We search 14 crystals of space group P4/mmm for one with a density of 7.1 g/cm³, give or take 0.4 g/cm³, running HSE06 in the unnamed plane-wave code for one candidate at a time.

The mean atomic mass is already known for every candidate:

```
candidate  mean atomic mass (u)
Al4Ni3Rh                     48
Al4CoNi3                     43
InBi2BrO4                    85
Ti5Ir3                      102
RuPb2                       172
Ti2CuMo                      64
Ca2Ni2O5                     31
SiGePb6O2                   138
TaNb2Mo3                    109
MnIr                        124
AgPt5                       181
FeSi2                        37
NbRuMo2                      96
Ga2PN                        46
```

Among crystals of space group P4/mmm, a higher mean atomic mass mostly goes with a higher density, according to earlier results. The search uses this to pick candidates. First candidate: Ca2Ni2O5. Its density comes out at 4.7 g/cm³. We need a higher value and turn to Ti2CuMo, with a higher mean atomic mass of 64 u. It returns 7.0 g/cm³. This crystal is the one the search looks for, so it stops here.